## The volume per atom of SiGeO4 (Cmmm) as a function of the strain along [100] under uniaxial stress

This section asks which strain along [100] under uniaxial stress gives SiGeO4 (Cmmm) a volume per atom of 8.53 Å³, within 0.01 Å³. Each run is an LDA calculation in Quantum ESPRESSO 7.5. The calculations are limited to a fixed set of settings, namely -2, -1, 0, +1 and +2 %.

At 0 %, the starting point, the result is 8.41 Å³. It is well established that stretching a crystal usually gives it more volume. With the current value too low, the sensible next choice is +1 %, and it yields 8.47 Å³. A linear estimate from the last two results puts the target near +2.0 %. We therefore run at +2 %, the closest available setting, and obtain 8.53 Å³. With the result inside the tolerance around the target of 8.53 Å³, the search is complete.